The aim was to find the pressure at which the density of WTeO6 (P4/mmm) came to 6.516 g/cm³, within 0.020 g/cm³. The runs used r2SCAN in VASP 6.6.1. Only a fixed set of settings was available for the simulations: 0, 5, 10 and 15 GPa.

A first calculation at 15 GPa yielded 6.632 g/cm³. The value so far was too high. Since pressure raises the density, the next run used 10 GPa, which gave 6.519 g/cm³. The value was within the tolerance of the target, which ended the search after two runs.